## Search among films that contain indium for a target ionisation energy

I looked among 13 films that contain indium for an ionisation energy of 5.34 eV, within 0.06 eV. The ionisation energy was calculated for one candidate after another, with PBE in Quantum ESPRESSO 7.5.

I start from the band gaps obtained in earlier calculations, which the table below gives for each candidate.

```
candidate	crystal structure	film	band gap (eV)
GaIn2SbP2(11-20)	P3m1	4.3 Å	1.57
InCuSeS(010)	Cc	8.1 Å	0.63
LuInO3(100)	C2/m	17.5 Å	2.06
Sc5InN6(010)	Cmmm	13.7 Å	0.40
YSc3Ga2In3N9(010)	–	7 Å, Ga at the surface	0.39
GaInAsP(010)	Pmc2_1	21.5 Å	0.57
In3As2P(110)	–	13 Å, P at the surface	0.48
InAs(11-20)	wurtzite	4.4 Å	1.81
Sc3AlInN5(010)	Imm2	6.8 Å	1.24
YScInN3(010)	Imm2	9.5 Å	1.28
Ga2InN3(010)	Cm	5.0 Å	0.64
GaIn2As2P(100)	I-4m2	6.3 Å	0.47
In5As4P(11-20)	R3m	8.7 Å	0.85
```

I relied on a trend seen in earlier results for films that contain indium: where the band gap is larger, the ionisation energy is mostly higher as well.

The first candidate is Sc5InN6(010), and its ionisation energy comes out as 3.92 eV. Since the result is too low, the next candidate has a larger band gap. I chose GaIn2SbP2(11-20) (1.57 eV), which gives 5.24 eV. A straight line through the last two results puts the target at a band gap of about 1.66 eV. Of the remaining candidates, InAs(11-20) comes closest (1.81 eV), and it gives 5.30 eV. This crystal meets the target of 5.34 eV, and I ended the search here.